For InP (wurtzite), the thickness of a film with (10-10) faces giving a minimum direct gap of 1.05 eV within 0.04 eV is sought through PBEsol calculations in VASP 6.6.1. Runs are available at 3.6, 7.2, 10.8 and 14.4 Å and at no intermediate values.

At 14.4 Å, the initial calculation yields 0.92 eV.

Starting from the outermost setting produced a result that was too low. This leaves one side of the range, and 7.2 Å is tried next, giving 1.19 eV.

The results at 7.2 Å and 14.4 Å bracket the target. At 10.8 Å, between them, the value is 1.03 eV.

Agreement with the target of 1.05 eV is within the tolerance, which concludes the search after three runs.